Selecting among films that contain niobium by ionisation energy

Which of 9 films that contain niobium has an ionisation energy of 8.38 eV, within 0.20 eV? To answer this, the ionisation energy is calculated for one candidate at a time with HSE06@PBE in GPAW. Before these calculations, the crystal structures were relaxed with r2SCAN.

Values of the band gap for all candidates, obtained in earlier calculations, are collected in the table below.

```
candidate      crystal structure    film  band gap (eV)
LiNbO3(11-20)                R3c   7.7 Å           4.81
MgTaNbO6(100)            P-42_1m   7.1 Å           4.83
NbAlO4(001)                 C2/m   6.2 Å           5.72
Ba2YNbO6(110)              Fm-3m  12.0 Å           3.91
Nb2O5(110)                  C2/m   7.3 Å           4.59
YNbO4(001)                  P2/c   5.3 Å           6.04
NbRuSb(110)         half-Heusler   8.7 Å           0.50
NbN(110)                  I4_1md  17.5 Å           0.77
TaNbO5(010)               P2_1/m   9.6 Å           4.07
```

The choice is guided by earlier results for films that contain niobium: within that group, those with a larger band gap mostly show a higher ionisation energy.

1. Beginning with NbN(110), the result is 3.01 eV.
2. Since the result falls short of the target, YNbO4(001) is chosen next for its larger band gap of 6.04 eV. Its value is 8.45 eV.

Being within the tolerance, this crystal satisfies the search, and no further candidates are examined.